Selecting from crystals that contain yttrium by density

Sought here is a crystal among 9 crystals that contain yttrium with a density of 7.1 g/cm³, within 0.1 g/cm³. Values come from PBEsol in VASP, one candidate at a time. Each candidate's mean atomic mass is known in advance and listed below.

```
candidate            mean atomic mass (u)
Y2MgAlIr2 (Pmma)                   102.26
La2Y2ScAl3O12 (P-4)                 38.68
YAlGaInN4 (Cm)                      44.56
YGa2InN4 (I-4m2)                    49.90
Y6ScBN8 (P2/m)                      43.83
Li3La2YO6 (C2/m)                    40.30
LuYAl2O6 (P3m1)                     41.38
YGaInSb3 (C2/m)                    106.45
LaYNb2O8 (P2)                       45.13
```

For crystals that contain yttrium, a higher mean atomic mass has mostly gone with a higher density in earlier results. The choice is guided by that. With Y2MgAlIr2 as the starting point, the result is 9.1 g/cm³. Too high. Turning to a lower mean atomic mass, the next candidate is YGa2InN4 (49.90 u), which gives 7.1 g/cm³. The search ends here, after two runs: this crystal meets the target, 7.1 g/cm³.